We seek the share of As replaced by P for which the calculated density of Al2BiAs (R3m) equals 4.709 g/cm³ within 0.020 g/cm³. All runs use PET-MAD-S 1.6 in UPET 0.3.1. Only the settings 0, 25, 50, 75 and 100 % can be computed.

Starting at 50 %, the calculation gives 4.917 g/cm³. The value is above the target. Since a single point gives no direction, a second run follows at 25 %. It gives 5.019 g/cm³. The value moved away from the target, so the direction is reversed. At 100 % the result is 4.704 g/cm³. This meets the target of 4.709 g/cm³ within the tolerance. The search is complete. Interpolation between the calculated points puts exactly 4.709 g/cm³ near 98.8 %.